**Tuning the lattice parameter c of HfO2 (P2_1/c) by share of Hf replaced by Zr**

We look for the share of Hf replaced by Zr that brings the lattice parameter c of HfO2 (P2_1/c) to 5.276 Å, to within 0.001 Å, calculating with PBEsol in the unnamed plane-wave code. The settings available for the runs were 0, 25, 50 and 75 %, and no others.

We start at 0 %, which gives 5.271 Å.

Because the starting setting was already at the edge of the range, a result that is too low leaves the search with only one direction to move in. Trying 25 % next gives 5.276 Å. Since the result now agrees with the target within the tolerance, no further runs are needed.